The aim here is to find the share of In replaced by Ga that gives In4SbP3 (P-43m) a maximum zone-centre vibration frequency of 340.9 cm⁻¹, within 2.0 cm⁻¹. All runs use PBEsol+D3(BJ)-ATM, in the unnamed plane-wave code. Values can be obtained at 0, 25, 50, 75 and 100 %, but not in between.

The search starts at 100 %. This gives 346.8 cm⁻¹.

Too high a result at the end of the range leaves only one direction open. The first run gave such a result. The next run therefore uses 50 %. It yields 330.7 cm⁻¹.

A straight line through the last two points crosses the target at about 82 %. The run at 75 %, the nearest setting, gives 340.3 cm⁻¹.

This is within the tolerance. The search ends here.